The task is to find, among 12 crystals that contain lanthanum, one with a band gap of 2.740 eV, within 0.200 eV. Candidates are calculated one by one with PBE in CP2K 2026.2.

Earlier calculations give the formation energy of each candidate:

```
candidate  structure  formation energy (eV/atom)
LaV2BiO8       I-4m2                       −2.44
KLaZrHfO6        I-4                       −3.23
LaTe       rock salt                       −1.57
LaAlO3         P-6m2                       −2.58
La2VMoN4       P-6m2                       −0.78
LaNi2P2       I4/mmm                       −0.98
LaScSi2O7         C2                       −3.11
NaLaRu2O6      I-42m                       −1.65
LaYH2O4          P-1                       −2.59
La2ScGaO6     P4/mmm                       −2.93
LaGaO3        I4/mcm                       −2.60
LaCo2B2       I4/mmm                       −0.46
```

Among crystals that contain lanthanum, earlier results link the two properties. When the formation energy is higher, the band gap is mostly smaller. The choice follows this. The search begins with LaTe, whose band gap is 0.000 eV. The result is below the target. So the next pick is La2ScGaO6, with a lower formation energy of −2.93 eV/atom. It gives 2.760 eV. This crystal matches the target 2.740 eV. The search stops after two runs.